**Tuning the density of GeO2 (rutile) through the share of Ge replaced by Sn**

To find the share of Ge replaced by Sn at which GeO2 (rutile) attains a density of 6.852 g/cm³, within 0.040 g/cm³, we performed a series of PBEsol calculations with the unnamed code. Since runs are possible only at 0, 25, 50, 75 and 100 %, the answer is restricted to these values.

At 0 %, the initial run gives 6.144 g/cm³. The opening run used an extreme setting and fell short of the target. This left settings on only one side to test, so 50 % was tried next and yielded 6.529 g/cm³. The straight line defined by the last two results crosses the target at approximately 92 %, so the next run was made at 100 %, the nearest available setting. It yields 6.851 g/cm³. The result is thus within the tolerance, and the search concluded after three runs in total.